Using the unnamed code at the PBEsol level, we looked for a crystal among 9 crystals of four elements whose longitudinal speed of sound is 6.3 km/s, within 0.1 km/s, one calculation at a time. For each candidate, the mean nearest-neighbour distance from earlier calculations is as follows:

| candidate | structure | mean nearest-neighbour distance (Å) |
|---|---|---|
| ZrNb2CN2 | P3m1 | 2.214 |
| CoCuAuSn | Pmmm | 2.654 |
| NaLaPb2O6 | P4/mmm | 2.274 |
| Mg2ZnCdTe4 | P3m1 | 2.731 |
| Al3GaIn2P6 | P31m | 2.385 |
| AlIn3Sb3As | R3m | 2.637 |
| AlInBSb3 | Imm2 | 2.533 |
| MgZnCd2O4 | Amm2 | 2.029 |
| Zn6Te3SeS2 | P31m | 2.418 |

Going by earlier results for crystals of four elements, candidates with a larger mean nearest-neighbour distance should mostly have a lower longitudinal speed of sound, so the choice is made on that basis.

The first candidate is Mg2ZnCdTe4, with a longitudinal speed of sound of 3.5 km/s.

Too low. A smaller mean nearest-neighbour distance should help, so ZrNb2CN2 (2.214 Å) comes next, giving 8.2 km/s.

From the last two runs, a linear estimate points to a mean nearest-neighbour distance of about 2.423 Å. Zn6Te3SeS2, with 2.418 Å, is closest among the rest and yields 4.2 km/s.

A straight line through the last two results puts the target at a mean nearest-neighbour distance of about 2.311 Å. Of those left, NaLaPb2O6 comes nearest (2.274 Å), and it gives 5.0 km/s.

The closest result was 5.0 km/s, obtained for NaLaPb2O6. That is not close enough, as the results and the guiding rule indicate a mean nearest-neighbour distance between 2.214 Å and 2.274 Å, and no candidate left untried lies in that range. The search therefore closes without a result.